Target density of InCuSe2 (R-3m): scan over biaxial strain in the (0001) plane

The task was to find the biaxial strain in the (0001) plane at which the density of InCuSe2 (R-3m) reached 6.780 g/cm³, within 0.020 g/cm³. This was answered with calculations using r2SCAN in the unnamed code. The available settings were -1.5, 0, +1.5 and +3 %, and no runs were made at other values.

At -1.5 %, the first calculation gave 7.015 g/cm³. The value at that point was too high. Since stretching a crystal usually lowers its density, the next run used 0 %, which gave 6.895 g/cm³. A linear estimate from the last two runs put the target at about +1.4 %, so we ran at +1.5 %, the closest setting available. It gave 6.779 g/cm³. This was within the tolerance, and the search ended there.